Exercise: which of 12 crystals of space group P4/mmm that contain copper has a Young's modulus of 122.4 GPa, within 7.0 GPa? The Young's modulus is calculated with HSE06 in the unnamed code, one candidate at a time. Start from formation energy, known for each candidate from earlier calculations.

```
candidate  formation energy (eV/atom)
TaAlCu2                        -0.088
AlCu2Mo                         0.035
AlCu2W                          0.100
La2CdCu                        -0.254
Y3Zn2Cu                        -0.343
NbAlCu2                        -0.114
NbCu6Mo                         0.299
La2CuAu                        -0.476
TiAlCu2                        -0.213
TiAl5Cu                        -0.228
La2CuPd                        -0.506
La2CuAg                        -0.214
```

For crystals of space group P4/mmm that contain copper, earlier results show that those with a higher formation energy mostly have a higher Young's modulus, so the choice follows formation energy. The search begins with La2CuAu, giving 63.0 GPa. The result is below the target, so we move to a higher formation energy and take La2CdCu, at -0.254 eV/atom. Result: 52.1 GPa. The value for La2CdCu is further off than before, against the rule of thumb. Formation energy is not all that matters, and the search continues. Since the value is too low, AlCu2Mo follows, its formation energy being higher at 0.035 eV/atom. It yields 221.5 GPa. A linear estimate places the target at about -0.134 eV/atom in formation energy. Of the remaining crystals, NbAlCu2 (-0.114 eV/atom) is nearest. Result: 179.8 GPa. Since the value is too high, TiAl5Cu follows, its formation energy being lower at -0.228 eV/atom. It yields 121.0 GPa. This crystal meets the tolerance and ends the search.